**Mean nearest-neighbour distance of SnBiSbTe4 (single layer) as a function of biaxial strain in its plane**

Calculations with PBE in VASP 6.6.1 are used to locate the biaxial strain in its plane at which the mean nearest-neighbour distance of SnBiSbTe4 (single layer) equals 3.1181 Å to within 0.0030 Å. Runs are available only at -3, -1.5, 0, +1.5 and +3 %.

At +3 %, the starting point, the result is 3.1357 Å. Because stretching a crystal usually moves its atoms apart, a value that is too high calls for a move toward 0 %. That run gives 3.1032 Å. A straight line through the last two runs reaches the target at about +1.4 %. The nearest available setting, +1.5 %, gives 3.1192 Å. This meets the target of 3.1181 Å within the allowed deviation. No further runs are needed.